### Locating a specified band gap among crystals of space group R32

Which of 16 crystals of space group R32 has a band gap of 3.48 eV within 0.20 eV? Candidates are calculated one at a time with mBJ in VASP. The crystal structures were relaxed beforehand with a different method, PBEsol.

For guidance, the already known mean atomic mass of the candidates is tabulated below.

| candidate | mean atomic mass (u) |
|---|---|
| HfHgO3 | 85.42 |
| SnPbBi2O6 | 83.99 |
| ScIn3O6 | 48.54 |
| GaInO3 | 46.51 |
| KLiNb2O6 | 32.78 |
| AlInO3 | 37.96 |
| SrAl2SnO6 | 35.63 |
| ZnSnO3 | 46.42 |
| AlGaO3 | 28.94 |
| KBe2BO3F2 | 17.10 |
| GaIn3O6 | 51.02 |
| ScAlO3 | 23.99 |
| Na2NbNO6 | 24.89 |
| BaZrAl2O6 | 37.85 |
| SrZrAl2O6 | 32.88 |
| CdSnO3 | 55.82 |

Within crystals of space group R32, earlier results link a higher mean atomic mass to a smaller band gap in most cases. The selection relies on this. The first candidate is SnPbBi2O6, with a band gap of 1.70 eV. The result is below the target, so the next candidate has a lower mean atomic mass: CdSnO3, at 55.82 u. It gives 2.33 eV. To raise the value, a crystal with a lower mean atomic mass is taken: GaInO3, at 46.51 u. Its result is 3.68 eV. This crystal satisfies the requirement, so no further candidates are checked. Total: three runs.